There are 8 crystals that contain palladium to choose from, and the one wanted has a degree of spin polarisation near the Fermi level of 69.40 %, to within 1.00 %. Its degree of spin polarisation near the Fermi level is found by calculations with revTPSS in VASP, done for one candidate after another. The mean nearest-neighbour distance of each candidate is already known from earlier calculations and is listed in the table below.

```
candidate   structure  mean nearest-neighbour distance (Å)
MnFeNiPd         P4mm                                2.523
FePd          WC type                                2.645
Fe3Co2Pd       P4/mmm                                2.461
Fe3PdN          Pm-3m                                2.068
FePd        CsCl type                                2.606
NiPd          WC type                                2.587
CoPd          WC type                                2.605
Co2Cu4PdPt       P4mm                                2.511
```

Among crystals that contain palladium, a larger mean nearest-neighbour distance has mostly been found together with a higher degree of spin polarisation near the Fermi level in earlier results, so this helped decide which candidate to try next. For the first candidate, MnFeNiPd, the calculated degree of spin polarisation near the Fermi level is 52.97 %. This is too low, so the next candidate has a larger mean nearest-neighbour distance: FePd (WC type), with 2.645 Å. It gives 70.07 %. This result is close enough to the target of 69.40 %, so the search ends with this crystal after two runs.